Tuning the band gap of Sc3GaO6 (R3) through the biaxial strain in the (0001) plane

Our task concerns Sc3GaO6 (R3). We look for the biaxial strain in the (0001) plane at which its band gap is 6.07 eV, within 0.01 eV. The calculations use HSE06 and run in VASP 6.6.1. Keep in mind how the structures were prepared. They were relaxed earlier with r2SCAN. Only the following settings can be chosen for a run: -0.5, 0, +0.5 and +1 %.

Let us start with 0 %. The result is 6.14 eV. We are too high. A single run cannot show the right direction. The second run, at +1 %, gives 6.00 eV. A linear estimate from the last two runs points to about +0.50 %. We cannot use that exact value. The closest setting is +0.5 %, and it gives 6.07 eV. The result is close enough to the target of 6.07 eV. We can stop the search now.

Every run we made so far appears in the table below. The runs are listed from first to last.

| strain (%) | band gap (eV) |
|---|---|
| 0 | 6.14 |
| 1 | 6.00 |
| 0.5 | 6.07 |